To find the biaxial strain in the (001) plane at which the basal-plane Drude plasma energy of AlCo (CsCl type) is 3.98 eV, within 0.01 eV, I ran a series of calculations with PBEsol in ABINIT. Bear in mind that the calculations can be set up at -1.6, -0.8, +0.8 and +1.6 % and at no other settings.

To begin with I tried −0.8 %, which gave 4.00 eV. Since the result was too high and one point alone gives no direction, I added a run at +0.8 %, which came out at 4.07 eV. A straight line through the last two runs reaches the target at about −1.26 %, and the nearest setting available is −1.6 %, which gave 3.98 eV. Since this lies within the tolerance, the search was complete after three runs.